We have 11 crystals that contain copper and want one with a density of 4.009 g/cm³, give or take 0.200 g/cm³. Each candidate gets its own SCAN calculation in GPAW 26.7.0.

Below, each candidate appears with its known mean atomic mass.

| candidate | structure | mean atomic mass (u) |
|---|---|---|
| CuBSe2 | I-42d | 58.1 |
| CuAsS2 | P3m1 | 50.6 |
| AlInCu | half-Heusler | 68.4 |
| Cu2AgSb | F-43m | 89.2 |
| ScCuS2 | P3m1 | 43.2 |
| KTiCuN2 | P-4m2 | 35.7 |
| ZrCu2Ag | Heusler | 81.5 |
| CeZnCu | Imm2 | 89.7 |
| Al2CuPt | P3m1 | 78.1 |
| AlCuSe2 | I-42d | 62.1 |
| InCu2Au | F-43m | 109.7 |

The search draws on a trend in earlier results for crystals that contain copper. Those with a higher mean atomic mass mostly show a higher density.

The search starts with CuBSe2. Its density is 5.763 g/cm³. Too high. We turn to ScCuS2, whose mean atomic mass is lower at 43.2 u, and obtain 3.972 g/cm³. The result meets the target of 4.009 g/cm³, so this crystal is the answer.